Finding the biaxial strain in the (0001) plane that gives GaFe3Bi (R-3m) a chosen maximum atomic spin moment

This search uses PBEsol in GPAW 26.7.0 to find the biaxial strain in the (0001) plane at which GaFe3Bi (R-3m) reaches a maximum atomic spin moment of 2.183 μB within 0.006 μB. The structures themselves come from an earlier relaxation with PBE, not from the method used for the properties. Keep in mind that the search is limited to the settings -1.6, -0.8, 0, +0.8 and +1.6 %, because runs can only be carried out at these.

To start, we try 0 %, which gives 2.156 μB.

That is lower than we want. One run alone does not show which way the setting should change, so a second run follows at -1.6 %, giving 2.102 μB.

Drawing a straight line through the last two results, we expect the target near +0.80 %. We take the closest setting we can, +0.8 %, and get 2.185 μB.

That is close enough to the target of 2.183 μB, and no further runs were needed. In total the search took three runs.